This section describes how I searched for the biaxial strain in the (0001) plane at which the band gap of SiC (P6_3mc) equals 2.756 eV within 0.006 eV, with calculations at the G0W0@PBE level in VASP. All calculations used structures that had previously been relaxed with PBE. Only 0, +0.5, +1 and +1.5 % can be used as settings.

Starting at 0 %, I obtain 2.867 eV. First run: an extreme setting, and the value is too high. There is nothing further out in that direction, so the search moves the other way. +0.5 % gives 2.832 eV. Drawing a straight line through the two most recent results puts the target at roughly +1.59 %. The nearest setting I can use is +1.5 %. It gives 2.752 eV. That is close enough to the target of 2.756 eV, and no further runs were needed.